## Matching a target effective electron mass within crystals of space group P31m

Which of 10 crystals of space group P31m reaches an effective electron mass of 0.047 mₑ within 0.010 mₑ? We answer this by calculating each candidate in turn with PBE in the unnamed code. Previous calculations supply the band gap for each candidate, listed here.

| candidate | band gap (eV) |
|---|---|
| Zn3Pb3TeSe3S2 | 0.93 |
| Al3In3Sb2As3P | 0.34 |
| Zn6Te2SeS3 | 0.67 |
| Mg2Zn3CdSe3S3 | 1.33 |
| Al6As3P2N | 0.72 |
| Mg6Te2SeS3 | 1.95 |
| Al5GaAs3P3 | 1.36 |
| Cd6TeSe2S3 | 0.51 |
| NaLi2Cu3Cl6 | 1.27 |
| Si2GePb3C6 | 0.52 |

The choice follows a trend in earlier results for crystals of space group P31m: a larger band gap usually comes with a larger effective electron mass.

The first candidate is Al6As3P2N, and its effective electron mass comes out as 0.171 mₑ. Since the value lies above the target, we choose a smaller band gap and calculate Cd6TeSe2S3 (0.51 eV), which gives 0.080 mₑ. A linear estimate from the last two results suggests a band gap of about 0.43 eV. Among those left, Al3In3Sb2As3P is closest with 0.34 eV. Its result is 0.040 mₑ. The search therefore ends with this crystal after three runs.